# Search over biaxial strain in the (11-20) plane for a target strain normal to the plane in Al2SbAs (R3m)

The task is to find the biaxial strain in the (11-20) plane at which the strain normal to the plane of Al2SbAs (R3m) reaches 0.61 %, within 0.10 %, using TPSS calculations in VASP 6.6.1. Only the settings -2, -1, +1 and +2 % were available for the runs.

The search begins at -2 %, with a result of 1.33 %.

The value so far is too high. Since a crystal that is stretched in a plane usually gets thinner across it, the next setting is +1 %, which gives -0.57 %.

According to a straight line through the two latest runs, the target should be met near -0.9 %. The nearest setting, -1 %, gives 0.63 %.

Here the target of 0.61 % is met within the tolerance, after three runs in total.